The question is which of 14 crystals that contain copper comes within 0.06 eV of a minimum direct gap of 1.02 eV. Calculations with r2SCAN+D3(BJ) in GPAW check one candidate at a time.

Earlier calculations give the formation energy of each candidate:

| candidate | structure | formation energy (eV/atom) |
|---|---|---|
| GaCuCl4 | P2/m | −1.042 |
| CuI | P-3m1 | −0.343 |
| Cu2WS4 | I-42m | −0.585 |
| CuI | zinc blende | −0.334 |
| CuBiSCl2 | Cmcm | −0.786 |
| CuSbP2Se6 | C2 | −0.153 |
| NbCuSe2O7 | Cmcm | −1.351 |
| GaCuBr4 | P2/m | −0.841 |
| Cu2SO4 | P2/c | −0.846 |
| InCuI4 | C2/m | −0.663 |
| InCuCl4 | C2/m | −1.101 |
| KCuTe | P4/nmm | −0.626 |
| InCuBr4 | C2/m | −0.928 |
| CuBiTeCl2 | Cmcm | −0.614 |

For crystals that contain copper, earlier results link a higher formation energy to a larger minimum direct gap in most cases. The search uses this to pick candidates.

The first calculation treats InCuI4 and yields 0.42 eV.

The result falls short of the target. We move to a higher formation energy and pick CuI (zinc blende) (−0.334 eV/atom), which gives 1.70 eV.

From a straight line through the last two points, the target falls at a formation energy of about −0.509 eV/atom. We take Cu2WS4 (−0.585 eV/atom), the nearest one left, and get 1.95 eV.

Contrary to the guide, the result for Cu2WS4 drifts from the target. The formation energy is only part of the picture. Since the value is too high, we choose KCuTe, whose formation energy is lower at −0.626 eV/atom. Its result is 1.03 eV.

The value falls within the tolerance, which makes this the crystal the search looks for.